For GaInSbAs (Pmm2), we search for the pressure that brings the change in volume per atom to -5.45 % within 0.30 %. Each run is a PBE calculation in GPAW. Only the settings 1.5, 3, 4.5 and 6 GPa can be computed, and the search is restricted to these values.

The search begins at 4.5 GPa, with a result of -7.59 %.

The result lies below the target, but a single run says nothing about the direction. A second run at 6 GPa gives -9.52 %.

From the last two runs, a linear estimate gives about 2.8 GPa. At 3 GPa, the nearest available setting, the result is -5.41 %.

This is within the tolerance, so the search ends here.

The table below lists all of the runs described above, in the order in which they were made.

\begin{tabular}{lr}
\hline
pressure (GPa) & change in volume (\%) \\
\hline
4.5 & -7.59 \\
6 & -9.52 \\
3 & -5.41 \\
\hline
\end{tabular}